# What biaxial strain in the (001) plane gives In8As5P3 (Pm) the mean nearest-neighbour distance we are after

You wanted to know what biaxial strain in the (001) plane brings the mean nearest-neighbour distance of In8As5P3 (Pm) to 2.588 Å, give or take 0.001 Å. I ran GFN1-xTB calculations in tblite 0.8.0 to find out. The calculations can only be run at -2, -1, 0, +1 and +2 %.

To begin with I did a run at +2 % and got 2.607 Å. Because stretching a crystal usually moves its atoms apart, a value that is too high tells you which side of the range to search. I therefore went to 0 % and got 2.596 Å. A straight line through the last two runs reaches the target at about -1.5 %. The nearest available setting is -1 %, which gave 2.588 Å. That falls within the tolerance, so no further runs were needed.

For reference, here are all the runs described above, in the order I did them.

\begin{tabular}{lr}
\hline
strain (\%) & mean nearest-neighbour distance (Å) \\
\hline
2 & 2.607 \\
0 & 2.596 \\
-1 & 2.588 \\
\hline
\end{tabular}